A crystal of the required density among crystals of space group Cm

The target was a density of 4.64 g/cm³, with a tolerance of 0.30 g/cm³, and the candidates were 13 crystals of space group Cm. Each run used LDA in SIESTA and covered a single candidate. The mean atomic mass of each candidate was already known and was listed in the table below.

| candidate | mean atomic mass (u) |
|---|---|
| In4CuAg6Au | 113.9 |
| GaIn5As2N4 | 70.8 |
| Nb3WTeSe4S3 | 83.5 |
| Bi3Sb3Te6Se2S | 129.9 |
| Ga5InN6 | 45.6 |
| AlB4N5 | 14.0 |
| NbMoO4 | 42.1 |
| GaIn5As5N | 86.0 |
| Mg3Zn3Se5S | 58.0 |
| Ta5NbW6 | 175.1 |
| MgGeO2 | 32.2 |
| Ga4In2AsP5 | 61.5 |
| Ga4In4As3P5 | 69.9 |

Earlier data on crystals of space group Cm showed a higher mean atomic mass mostly paired with a higher density. The next candidate was chosen with this in mind.

The search started with Ga5InN6. Its density was 6.42 g/cm³.

Since the last result was too high, a candidate with a lower mean atomic mass was taken. For MgGeO2 (32.2 u), 4.66 g/cm³ was obtained.

The result was within the tolerance of the target, which identified this crystal as the one sought.